This search looks for the biaxial strain in the (0001) plane that brings the minimum direct gap of ZrSiC2 (R3m) to 2.191 eV, within 0.020 eV, using GLLB-SC in GPAW. Geometries come from an earlier relaxation with PBE. Runs are possible only at 0, +1.5, +3 and +4.5 %.

Run one is at 0 % and gives 2.067 eV. First run at an end of the range: too low. Remaining settings all lie on one side, and +3 % is next, with 2.318 eV. By a straight line through the last two points, the target lies at about +1.5 %. The run at +1.5 %, the closest setting available, gives 2.191 eV. This is within the tolerance, so the search ends.